For LiAu4 (R-3m), the aim is a mean nearest-neighbour distance of 2.7634 Å within 0.0010 Å. The biaxial strain in the (0001) plane is varied, and each setting is calculated with PBE in VASP 6.6.1. We were able to run the calculations at -1.5, -1, -0.5 and 0 %, and at no other settings.

Starting at 0 %, we obtain 2.7857 Å.

With the value too high, the choice of the next setting follows from the fact that stretching a crystal usually moves its atoms apart. Accordingly, -0.5 % is tried next, and it yields 2.7784 Å.

Based on a linear estimate through the last two runs, the target should lie at about -1.53 %. At -1.5 %, the nearest available setting, the result is 2.7640 Å.

The search is therefore complete after three runs.

The complete set of runs, in order of execution, is given in the table that follows.

```
strain (%)  mean nearest-neighbour distance (Å)
0                                        2.7857
-0.5                                     2.7784
-1.5                                     2.7640
```